**Finding the biaxial strain in the (001) plane that gives BaTiO3 (Amm2) a chosen density**

The task here is to find the biaxial strain in the (001) plane that brings the density of BaTiO3 (Amm2) to 6.23 g/cm³, with a tolerance of 0.01 g/cm³. The answer comes from calculations with PET-MAD-S 1.6+D3(BJ) using UPET. Calculations are available only at the following settings: -2.4, -1.6, -0.8 and 0 %.

We start at 0 % and obtain 6.04 g/cm³. The value so far is too low. Since stretching a crystal usually lowers its density, the next setting should lie on the side this indicates, so we try −0.8 %. It gives 6.11 g/cm³.

If we draw a straight line through the last two results, it meets the target near −2.17 %. We run at −2.4 %, the closest setting available, and obtain 6.26 g/cm³. Since the target falls between the values at −2.4 % and −0.8 %, we try −1.6 %, which lies between them, and obtain 6.19 g/cm³. No available setting meets the target. The neighbouring settings −2.4 % and −1.6 % give results on either side of 6.23 g/cm³, yet both fall outside the tolerance. The nearest is −2.4 %, with 6.26 g/cm³, and linear interpolation between the two places the target at about −2.06 %.